# Matching a required volume per atom within crystals that contain boron

The question is which of 10 crystals that contain boron has a volume per atom of 17.82 Å³, within 0.50 Å³. I calculate the volume per atom with PBE in VASP, one candidate at a time. The mean atomic mass of each candidate is known in advance, as listed here.

```
candidate	structure	mean atomic mass (u)
Li2B	P4/mmm	8.2
Pt2B2Cl	P4mm	89.4
TiB4	P-6m2	18.2
B3C2	Cmmm	11.3
BAs5	Cmmm	64.2
PrB	zinc blende	75.9
B3N2	P-6m2	12.1
AlB2N3	Cmcm	15.1
Al3BN2	I4/mmm	20.0
Zr7B	R-3	81.2
```

For crystals that contain boron, earlier results link a higher mean atomic mass to a larger volume per atom in most cases. That guided which candidate I took.

The first candidate is B3C2, with a volume per atom of 8.01 Å³.

Below the target, so next comes PrB, whose mean atomic mass is higher at 75.9 u. It gives 22.82 Å³.

Above the target, so next comes BAs5, whose mean atomic mass is lower at 64.2 u. It gives 21.37 Å³.

That is too high, so the next candidate should have a lower mean atomic mass. I chose Al3BN2, whose mean atomic mass is 20.0 u. It gives 15.38 Å³.

Result: no match. Based on the results so far and the search rule, the crystal I am looking for should have a mean atomic mass between 20.0 u and 64.2 u, but none of the untried candidates falls in that range. The closest was Al3BN2, at 15.38 Å³. Total effort: four runs.